Locating a target band gap within crystals that contain lithium

Using Quantum ESPRESSO 7.5 and PBEsol, the band gap is calculated for candidates from a set of 11 crystals that contain lithium, one at a time, until a value within 0.090 eV of 0.887 eV is found. Values of mean nearest-neighbour distance for all candidates are available from earlier calculations and are given in the table.

<table>
<tr><th>candidate</th><th>structure</th><th>mean nearest-neighbour distance (Å)</th></tr>
<tr><td>LiLaSb2O7</td><td>I-4m2</td><td>2.038</td></tr>
<tr><td>LiCuAg2Se2</td><td>P-6m2</td><td>2.657</td></tr>
<tr><td>Li2HgPb</td><td>P6_3/mmc</td><td>2.873</td></tr>
<tr><td>Li3BiO4</td><td>I-42m</td><td>1.970</td></tr>
<tr><td>Na2LiCuS2</td><td>P-6m2</td><td>2.507</td></tr>
<tr><td>NaLiMoSnO6</td><td>R3</td><td>1.980</td></tr>
<tr><td>LiLaTiNbO6</td><td>F-43m</td><td>2.107</td></tr>
<tr><td>LiZnPtSn</td><td>F-43m</td><td>2.726</td></tr>
<tr><td>LiLaF4</td><td>P-6m2</td><td>2.354</td></tr>
<tr><td>Li3P</td><td>P6/mmm</td><td>2.440</td></tr>
<tr><td>LiO</td><td>P-6m2</td><td>1.789</td></tr>
</table>

Selection rule, valid for crystals that contain lithium: a larger mean nearest-neighbour distance mostly indicates a smaller band gap, according to earlier results.

1. Run 1, LiLaF4: 5.349 eV.
2. Since the value exceeds the target, the search moves to a larger mean nearest-neighbour distance. Li2HgPb, at 2.873 Å, gives 0.000 eV.
3. From a linear estimate, the target corresponds to a mean nearest-neighbour distance near 2.787 Å. LiZnPtSn, with 2.726 Å, is the nearest remaining choice and gives 0.000 eV.
4. Since the value falls short of the target, the search moves to a smaller mean nearest-neighbour distance. Na2LiCuS2, at 2.507 Å, gives 0.600 eV.
5. Joining the last two results by a straight line gives a mean nearest-neighbour distance of about 2.402 Å for the target. The closest candidate left is Li3P, at 2.440 Å, which yields 0.878 eV.

The result agrees with the target of 0.887 eV within the tolerance. This crystal is therefore the one sought, found after five runs.